Using PBE+D3 in CP2K 2026.2, we search 13 crystals that contain aluminium for one with a maximum zone-centre phonon frequency without LO shift of 309.67 cm⁻¹, allowing a deviation of 7.00 cm⁻¹. Candidates are calculated one at a time. The volume per atom of each candidate is known from earlier calculations and is listed below.

| candidate | structure | volume per atom (Å³) |
|---|---|---|
| AlIn3As3P | P3m1 | 26.859 |
| AlAs | zinc blende | 23.173 |
| AlGaBi2 | P3m1 | 32.946 |
| Al2AsP | R3m | 21.873 |
| AlIn2AsP2 | P3m1 | 25.072 |
| Al2GaP3 | P3m1 | 20.571 |
| Al2SbAs | R3m | 26.329 |
| AlSb | wurtzite | 29.779 |
| Al2TeSe | R3m | 28.369 |
| Al2SbP | R3m | 24.812 |
| Al3As2P | P3m1 | 22.269 |
| AlIn3SbAs3 | P3m1 | 29.273 |
| AlGaIn2Se6 | R3 | 23.735 |

We can narrow the search with a trend seen in earlier results for crystals that contain aluminium: those with a larger volume per atom mostly have a lower maximum zone-centre phonon frequency without LO shift.

1. The first candidate is Al2TeSe, with a maximum zone-centre phonon frequency without LO shift of 445.87 cm⁻¹.
2. Since the result is above the target, we look for a larger volume per atom. AlGaBi2, at 32.946 Å³, gives 280.88 cm⁻¹.
3. The value lies below the target. We therefore choose a crystal with a smaller volume per atom, namely AlSb (29.779 Å³), which gives 321.02 cm⁻¹.

After three runs, the search ends without a match. From the results so far and the rule that guided the search, the crystal we are looking for should have a volume per atom between 29.779 Å³ and 32.946 Å³. However, none of the untried candidates falls in that range. The closest result was that of AlSb, at 321.02 cm⁻¹.